In this example we had 12 crystals of three elements and wanted to find one with a formation energy of −1.27 eV/atom, within 0.10 eV/atom. We calculated the formation energy with SevenNet-l3i5+D3(BJ) in SevenNet, one candidate at a time. We began by looking up the mean nearest-neighbour distance of each candidate, which earlier calculations had already provided. These values are collected here.

```
candidate  structure  mean nearest-neighbour distance (Å)
ZnSiO3            Cm                                1.747
Ag8S3O         F-43m                                2.230
ScNbCl8           P2                                2.357
Hf2In2O7        C2/m                                1.997
CaSnO3          Pnma                                2.130
Sb2Te2S          R3m                                2.906
NbNO          P2_1/c                                2.021
BaTiO3          P4mm                                2.099
Al2SeS         P-6m2                                2.385
Zn3CdTe4        P3m1                                2.670
Sc4GeO8         C2/m                                1.980
ScTaO4         P-4m2                                2.023
```

Among crystals of three elements, a larger mean nearest-neighbour distance had mostly gone together with a higher formation energy in earlier results. This pattern helped us decide which candidate to try.

Our first calculation was for Zn3CdTe4, which gave −0.37 eV/atom.

Too high. We moved to a crystal with a smaller mean nearest-neighbour distance and chose Al2SeS, at 2.385 Å. Its result was −0.78 eV/atom.

We drew a straight line through the last two results. It reached the target at a mean nearest-neighbour distance of about 2.044 Å, so we took ScTaO4, the closest remaining candidate at 2.023 Å. It gave −3.09 eV/atom.

A straight line through the last two results gave about 2.308 Å for the mean nearest-neighbour distance we needed. The closest candidate still available was ScNbCl8, at 2.357 Å, and it gave −1.64 eV/atom.

At this point the search stopped without a match. Based on the results so far and the rule that guided the search, the crystal we wanted should have had a mean nearest-neighbour distance between 2.357 Å and 2.385 Å, but none of the untried candidates fell in that range. The closest result came from ScNbCl8, with −1.64 eV/atom.